This section follows a search for the share of I replaced by Cl that brings the volume per atom of CsSnI3 (cubic perovskite) to 43.5 Å³, with a tolerance of 0.7 Å³, based on r2SCAN runs in VASP. Runs are available at 0, 33.3, 66.7 and 100 % and at no other settings, which means the setting in question can only be one of these.

The search begins at 100 %, where the result is 34.6 Å³.

The first run sat at one end of the available settings, and its value came out too low. That left settings on one side only, so the search moved to 66.7 %, which gave 39.3 Å³.

Drawing a straight line through the two most recent points puts the target at roughly 37 %, and the run at 33.3 %, the nearest available setting, yields 43.7 Å³.

This satisfies the tolerance, and the search is complete.